Searching crystals that contain cadmium for a desired Young's modulus

Using MACE-MPA-0 in MACE, we went through 15 crystals that contain cadmium one candidate at a time, looking for one with a Young's modulus of 23 GPa, within 3 GPa. Earlier calculations give the formation energy for every candidate, as summarised in the following table.

| candidate | structure | formation energy (eV/atom) |
|---|---|---|
| Cd2Ag3BiO6 | C2/m | -0.835 |
| MgZnCdO3 | P1 | -1.802 |
| MgCd2HgS4 | P1 | -0.711 |
| MnCd2Cu | P4/mmm | 0.155 |
| MnCdTeSe | I-4m2 | -0.419 |
| MgZn2CdTe4 | P3m1 | -0.582 |
| Zn3CdHg2Se3S3 | Cm | -0.490 |
| ZnCdRh4O8 | F-43m | -1.001 |
| NaCd3 | Fm-3m | -0.087 |
| BeCd3Se2S2 | P3m1 | -0.607 |
| CdCoAs | P4/nmm | -0.083 |
| Zn3CdTe2SeS | Pmm2 | -0.572 |
| Mg2Zn3CdO6 | C2 | -1.884 |
| Sc2CdO4 | spinel | -2.978 |
| Li4MgCdO4 | C2/m | -1.852 |

We are guided by earlier results for crystals that contain cadmium, in which a higher formation energy mostly came with a lower Young's modulus.

The first candidate is MnCdTeSe, with a Young's modulus of 34 GPa. Being above the target, this calls for a candidate with a higher formation energy. NaCd3, at -0.087 eV/atom, gives 25 GPa. The search ends with NaCd3, which gives 25 GPa and so meets the target after two runs.